Using PET-MAD-S 1.6 in UPET, we look for the share of Sb replaced by As at which the mean nearest-neighbour distance of Al3GaSb4 (Pm) equals 2.5473 Å to within 0.0100 Å. Keep in mind that calculations are available only at 0, 25, 50, 75 and 100 %, so the answer has to be one of these settings.

Starting at 0 %, we find 2.6699 Å. Result of the first run, at an extreme setting: too high. Settings on one side are therefore excluded, and 50 % is run next. It gives 2.5210 Å. With the target bracketed by 0 % and 50 %, we choose 25 % between them and get 2.5747 Å. We have run out of settings. The results for 25 % and 50 %, two neighbours in the list, bracket the target of 2.5473 Å, but each misses it by more than the tolerance allows. The nearer one is 50 % with 2.5210 Å. Linear interpolation between the two suggests a value of about 38 % would hit the target.